## Biaxial strain in the (001) plane and the static permittivity of Ta2O5 (C2/c)

Question: at which biaxial strain in the (001) plane does the static permittivity of Ta2O5 (C2/c) reach 32.1, within 0.1? Calculations with r2SCAN in the unnamed code answer it. Runs can be made only at -1.5, -1, -0.5 and 0 %. Settings in between cannot be run.

Start at -1 %. Result: 30.0. This is too low. One run does not show the direction. A second run at -1.5 % gives 29.2. The last two runs define a straight line. It hits the target near +0.31 %. The run at 0 %, the nearest setting, gives 32.1. The result is close enough to the target 32.1. No further run is needed.